Finding the biaxial strain in the (0001) plane that gives BiFeO3 (R3c) a desired mean nearest-neighbour distance

At which biaxial strain in the (0001) plane does the mean nearest-neighbour distance of BiFeO3 (R3c) come to 2.0583 Å, within a tolerance of 0.0005 Å? To answer this, a series of SevenNet-l3i5 calculations was run in SevenNet 0.13.0. Calculations are available only at -0.5, 0, +0.5 and +1 %, so the answer can be given only in terms of these settings.

A first calculation at 0 % gives a value of 2.0616 Å.

The present value is too high. Given that stretching a crystal usually moves its atoms apart, the appropriate step is towards -0.5 %, and the run at that setting returned 2.0583 Å. The result is thus within the tolerance, which concludes the search after two runs.